### Setting uniaxial strain along z for a target energy above the undeformed crystal in GaCuSe2 (chalcopyrite)

The question is at which uniaxial strain along z the energy above the undeformed crystal of GaCuSe2 (chalcopyrite) reaches 3.3 meV/atom, within 0.3 meV/atom. Calculations with PBEsol in the unnamed plane-wave code answer it. Only the settings -3, -2.25, -1.5 and -0.75 % are available for runs.

The search starts at -0.75 %. The value there is 0.4 meV/atom. The result up to now is too low. The relevant fact is that the energy rises as the crystal is deformed further. This points toward -1.5 %. At -1.5 % the value is 1.5 meV/atom. The last step went the right way but not far enough. The next run is further on, at -3 %. It gives 6.0 meV/atom. The results at -3 % and -1.5 % bracket the target. A run at -2.25 % lies between them. Its value is 3.3 meV/atom. This value counts as a match for the target of 3.3 meV/atom. The search ends here.